For Al3InO6 (Cm), the biaxial strain in the (001) plane is varied until the calculated minimum direct gap equals 5.071 eV within 0.002 eV. All runs use HSE06@PBE in GPAW. All crystal structures had been relaxed with PBE before the present calculations were made. Calculations are available only at the following settings: -1, -0.5, 0, +0.5 and +1 %.

A first calculation at -0.5 % yields 5.068 eV. This is below the target. As a single run does not show in which direction to move, a second run is made at +0.5 %. It gives 4.988 eV.

As the last step went the wrong way, the next setting, -1 %, is chosen on the other side. It gives 5.072 eV. The result agrees with the target of 5.071 eV within the tolerance, so no further runs are needed. If interpolated between the runs, exactly 5.071 eV would correspond to approximately -0.875 %.